## Setting biaxial strain in the (0001) plane so that KZnP (P6_3/mmc) has the wanted mean nearest-neighbour distance

Which biaxial strain in the (0001) plane gives KZnP (P6_3/mmc) a mean nearest-neighbour distance of 2.7551 Å, within 0.0030 Å? Each run is a revPBE calculation in VASP. The available settings are -1, 0, +1 and +2 %, and no runs can be made at other values.

At 0 % the calculation gives 2.7763 Å.

So far the result is too high. Because stretching a crystal usually moves its atoms apart, the search moves to -1 %. The result there is 2.7569 Å.

That is near enough to 2.7551 Å, so the search ends after two runs.